# Effect of biaxial strain in the (11-20) plane on the strain normal to the plane of LaCuO2 (R-3m)

The biaxial strain in the (11-20) plane at which LaCuO2 (R-3m) attains a strain normal to the plane of 2.9 %, within 0.3 %, is sought through calculations with PBEsol in the unnamed code. Values exist only at -3, -1.5, +1.5 and +3 %, with no intermediate settings.

At +1.5 % the result is -1.3 %. The value so far is too low. Since a crystal that is stretched in a plane usually gets thinner across it, the next run uses -3 %, which gives 2.9 %. The target of 2.9 % is thus met within the tolerance.